**Adjusting strain along [001] under uniaxial stress to reach a target Fermi velocity for TiMo (Cmmm)**

The aim is to find the strain along [001] under uniaxial stress at which the Fermi velocity of TiMo (Cmmm) reaches 4.239 ×10⁵ m/s, within 0.030 ×10⁵ m/s. This is determined with r2SCAN calculations in VASP. Runs are available at -1.5, 0, +1.5 and +3 % and at no intermediate or further settings.

A first run at 0 % results in 4.563 ×10⁵ m/s. The result is too high. A second run at +1.5 % is needed to see the direction of the change and gives 4.404 ×10⁵ m/s.

A linear estimate based on the last two runs gives +3.1 %. This is rounded to the nearest available setting, +3 %, which gives 4.226 ×10⁵ m/s. This is sufficiently close to the target of 4.239 ×10⁵ m/s, so the search ends after three runs.